Which pressure gives CaCu2Si2 (I4/mmm) the wanted volume per atom

The task was to set the pressure so that CaCu2Si2 (I4/mmm) had a volume per atom of 15.05 Å³, within 0.05 Å³. Calculations with PBEsol in GPAW answered it. The answer had to come from runs at 0, 2, 4, 6 and 8 GPa. Those were the only settings allowed.

A first run at 0 GPa came out at 15.85 Å³. Pressure lowers the volume per atom. The value so far was too high, so this fixed the side to search. We ran 2 GPa and obtained 15.56 Å³.

A straight line through the last two runs reached the target at about 5.5 GPa. The nearest available setting was 6 GPa. It gave 15.04 Å³. That met the tolerance. The search was over after three runs.